The aim is the biaxial strain in the (0001) plane giving SiC (R3m) a band gap of 1.56 eV, within 0.01 eV, found by PBEsol calculations in Quantum ESPRESSO. Results are available solely for 0, +1, +2 and +3 %.

Initially, at +2 %, the value is 1.49 eV. The result falls short of the target, and a single run fixes no direction, so a trial at +3 % is made, giving 1.42 eV. By a straight line through the two latest runs, the target lies at about +1.0 %, so +1 % is next, giving 1.56 eV. The result matches the target of 1.56 eV within the tolerance, so the search ends after three runs.